The aim is to find the strain along [0001] under uniaxial stress that brings the volume per atom of ZrSiC2 (R3m) to 13.332 Å³ within 0.008 Å³. We calculate this with PBEsol in SIESTA. We compute this quantity only at 0, +0.75, +1.5 and +2.25 %.

The first run, at 0 %, gives 13.276 Å³.

Because stretching a crystal usually gives it more volume and the present value is too low, we choose +0.75 % as the next setting. It gives 13.326 Å³. This result lies within the tolerance, and the search ends.